The question is at which biaxial strain in the (001) plane the volume per atom of ScGa3O6 (Cm) reaches 10.67 Å³, within 0.02 Å³. Calculations with GFN1-xTB in tblite answer it. No runs can be made at settings other than 0, +0.8, +1.6 and +2.4 %.

A first run at 0 % gives 10.33 Å³. The current value is too low. It is known that stretching a crystal usually gives it more volume. The next setting is chosen on that basis. The run uses +1.6 %. It gives 10.56 Å³. A straight line through the last two runs reaches the target at about +2.37 %. The nearest available setting is +2.4 %. It gives 10.67 Å³. The tolerance is met. The search concludes with three runs in total.